### A target band gap sought within crystals that contain cadmium

This entry records the search for a crystal, among 15 crystals that contain cadmium, with a band gap of 1.69 eV, within 0.10 eV. The band gap is calculated with LDA in GPAW 26.7.0, one candidate at a time. All structures used here were previously relaxed with PBEsol. The values of the mean atomic mass, known beforehand for all candidates, are given in the table below.

| candidate | structure | mean atomic mass (u) |
|---|---|---|
| Zn3CdSe4 | P-43m | 78 |
| ZnCd4Te5 | Cm | 115 |
| CdCN2 | R-3m | 38 |
| SrCdAs2O7 | P-1 | 42 |
| BeCd2PbSe4 | Pmm2 | 95 |
| MgCdTe2 | P-4m2 | 98 |
| LiLaCdP2 | Pmmm | 64 |
| CaCd2 | Imma | 88 |
| Nb2ZnCdS7 | C2 | 53 |
| Cd3TeSeS | P3m1 | 96 |
| Mg3CdTe4 | Cm | 87 |
| MgCdTe2 | I-42d | 98 |
| CdHg3Te4 | P-4m2 | 153 |
| K2CdSe2O6 | R-3m | 40 |
| Cs2CdTe2O6 | R-3m | 66 |

The search is guided by earlier results for crystals that contain cadmium: in these, a higher mean atomic mass is mostly accompanied by a smaller band gap.

The search begins with MgCdTe2 (P-4m2), for which the calculated band gap is 1.27 eV. With the value too low, Mg3CdTe4 is chosen next for its lower mean atomic mass of 87 u. The calculation returns 1.65 eV. The deviation from the target is within the tolerance, which identifies this crystal as the one sought.